## Selecting bromine-doped crystals by maximum gap near the Fermi level

The maximum gap near the Fermi level of 16 bromine-doped crystals is calculated one by one with PBE in GPAW until one comes to 0.49 eV within 0.10 eV. Earlier calculations provide the distance to the site's neighbours for all candidates, as shown here.

```
candidate  crystal structure                                                               defect  mean distance to neighbours (Å)
NaScCl4                 Pbcn                                           Br-doped, cell of 24 atoms                           2.5658
AlCuS2                 I-42d                                           Br-doped, cell of 32 atoms                           2.9890
W2MoSeS5                   –                                    Br-doped, sheet, cell of 27 atoms                           2.6990
SiGeSe2S2                 C2                                           Br-doped, cell of 36 atoms                           2.6308
Zn3CdSe4                Pmm2  Br-doped, +1.2% biaxial strain in the (100) plane, cell of 32 atoms                           2.7907
SrI2                    Pnma                                           Br-doped, cell of 24 atoms                           3.1363
CsRbCl2O6                R3m                                           Br-doped, cell of 30 atoms                           1.7031
MoTeS                      –                                    Br-doped, sheet, cell of 36 atoms                           2.6742
Bi3SbTe6                   –                                    Br-doped, sheet, cell of 20 atoms                           3.2990
Li2S                    Immm  Br-doped, +3.6% biaxial strain in the (110) plane, cell of 24 atoms                           2.7530
SnBiSbS4                   –                                    Br-doped, sheet, cell of 28 atoms                           3.1120
Pt4SeS7                    –                                    Br-doped, sheet, cell of 36 atoms                           2.7145
LiGaS2                 I-42d                                           Br-doped, cell of 32 atoms                           2.6233
GeSnTeSe                 R3m                                           Br-doped, cell of 28 atoms                           3.0220
WS2                        –                                    Br-doped, sheet, cell of 36 atoms                           2.6692
GaTe                       –                                    Br-doped, sheet, cell of 36 atoms                           2.7272
```

Within bromine-doped crystals, earlier data link a larger distance to the site's neighbours with a smaller maximum gap near the Fermi level in most cases. This guides the choice, and the rule is not applied beyond bromine-doped crystals.

A first calculation for Br-doped Pt4SeS7 yields 1.33 eV. This is too high, so a crystal with a larger distance to the site's neighbours is next: Br-doped AlCuS2, with 2.9890 Å. It gives 1.06 eV. The next candidate, Br-doped SnBiSbS4, has a larger distance to the site's neighbours of 3.1120 Å and gives 0.61 eV. By linear estimate from the last two results, the target lies near a distance to the site's neighbours of 3.1448 Å. The closest remaining candidate, Br-doped SrI2 at 3.1363 Å, gives 3.83 eV. Br-doped SrI2 does not follow the rule of thumb, and the distance to the site's neighbours evidently is not all that matters. The search goes on. The next candidate, Br-doped Bi3SbTe6, has a larger distance to the site's neighbours of 3.2990 Å and gives 0.52 eV. This crystal is the one sought, and the search ends after five runs.